We sought which of 11 films that contain phosphorus has an ionisation energy of 4.792 eV, within 0.020 eV, calculating the ionisation energy one candidate at a time with PBEsol in VASP. The mean nearest-neighbour distance of each candidate is known from earlier calculations and is listed in the following table.

```
candidate	crystal structure	film	mean nearest-neighbour distance (Å)
Al4Sb2AsP(010)	Cm	6.2 Å	2.460
GaIn4As4P(010)	Imm2	4.2 Å	2.520
Ga2AsP(11-20)	P3m1	5.9 Å	2.356
AlGa4P5(11-20)	R3m	5.8 Å	2.336
Al2Ga2InP5(100)	I-4m2	3.9 Å	2.312
Al3Ga2Sb4P(11-20)	R3m	6.4 Å	2.564
In3Sb2P(010)	Imm2	6.7 Å	2.662
Ga3As2P(10-10)	P6_3mc	6.8 Å	2.365
AlGa2As2P(010)	Imm2	7.9 Å	2.390
Al2GaAs2P(010)	Imm2	17.8 Å	2.393
Al2GaInP4(010)	Cm	9.8 Å	2.364
```

The choice among the candidates is guided by earlier results for films that contain phosphorus, in which a larger mean nearest-neighbour distance mostly came with a lower ionisation energy.

A first calculation for AlGa4P5(11-20) gives 5.458 eV. Being too high, this led us to a candidate with a larger mean nearest-neighbour distance, namely In3Sb2P(010) (2.662 Å), for which the calculation gives 4.798 eV. With this result, the search has found the crystal it was looking for, after two runs.